For Ti (hcp), the thickness of a film with (0001) faces that gives a mean nearest-neighbour distance of 2.7687 Å within 0.0070 Å is determined with PBEsol, using VASP. Only the settings 4.6, 9.2, 13.7 and 18.3 Å are available for runs.

A first run is made at 13.7 Å and gives 2.7461 Å. The value lies below the target. To establish the direction, a further run is made at 4.6 Å, which gives 2.6279 Å. The direction of the last step was incorrect. A run on the opposite side, at 18.3 Å, gives 2.7712 Å. This lies within the tolerance of the target, and the search is stopped here.